Finding the strain along [001] under uniaxial stress that gives GaIn2BiSb2 (Imm2) the right density

The aim here is to find the strain along [001] under uniaxial stress at which the density of GaIn2BiSb2 (Imm2) reaches 5.877 g/cm³, within 0.004 g/cm³. Calculations with PET-OMat-S in UPET provide the answer. Runs are available at -4.5, -3, -1.5 and 0 % and at no other settings.

At 0 %, the opening run comes out at 5.847 g/cm³. So far the result is too low. Physics offers a guide here: stretching a crystal usually lowers its density. Following that hint, the next run uses −3 % and yields 5.903 g/cm³. A straight line through the last two runs reaches the target at about −1.6 %. The nearest available setting is −1.5 %, which gives 5.875 g/cm³. That falls inside the tolerance, which brings the search to a close.